To find the pressure at which the minimum direct gap of BaSrTi2O6 (P4/mmm) comes to 2.06 eV within 0.01 eV, we ran PBE calculations in VASP 6.6.1. Calculations could be set up at 0, 3, 6 and 12 GPa and at no other settings.

We started at 0 GPa, which gave 1.99 eV.

After the first run at the end of the range gave too low a value, the only settings left were on one side of it. We ran 3 GPa next. The result was 2.03 eV.

A straight line through the last two runs reached the target at about 5.3 GPa. The nearest available setting was 6 GPa, which gave 2.06 eV.

That result met the target of 2.06 eV, and no further runs were made.